Adjusting biaxial strain in the (001) plane to reach a target density for TiV2WN4 (Pmm2)

I want the biaxial strain in the (001) plane that brings the density of TiV2WN4 (Pmm2) to 8.57 g/cm³, within 0.02 g/cm³, and I find it through PET-OMat-S calculations in UPET. Only the following settings can be used for a run: -1.6, -0.8, 0, +0.8 and +1.6 %.

Starting at 0 %, I get 8.66 g/cm³. The value so far is too high. Since stretching a crystal usually lowers its density, I moved to +0.8 %, which gave 8.56 g/cm³. The value is within the tolerance, which completes the search in two runs.